Target density for KLaAs (Imm2): search over the pressure

The question is at which pressure the density of KLaAs (Imm2) reaches 4.7 g/cm³, within 0.1 g/cm³. It is answered by r2SCAN calculations in VASP 6.6.1. Only the settings 0, 2, 4 and 6 GPa can be used for the runs.

The search is started at 0 GPa, where 4.4 g/cm³ results. It is known that pressure raises the density. With the current value too low, the search was therefore moved to 4 GPa, which gave 4.9 g/cm³. The linear estimate from the last two runs is about 2.4 GPa. At 2 GPa, the closest setting available, 4.7 g/cm³ is obtained. Since the tolerance is satisfied, the search stops at this point, after three runs.